Calculations with PW91 in VASP 6.6.1 are used to determine the biaxial strain in the (100) plane at which SiGe (Pmma) has a maximum zone-centre phonon frequency without LO shift of 465.11 cm⁻¹, to within 1.00 cm⁻¹. No settings other than -2.4, -1.2, 0, +1.2 and +2.4 % were considered in the runs.

At -2.4 %, the initial run returns 477.07 cm⁻¹. A value that is too high at the very end of the range leaves only one direction open. The search accordingly moves to 0 %, where the result is 465.29 cm⁻¹. With the result now inside the tolerance, the search ends. It required two runs in all.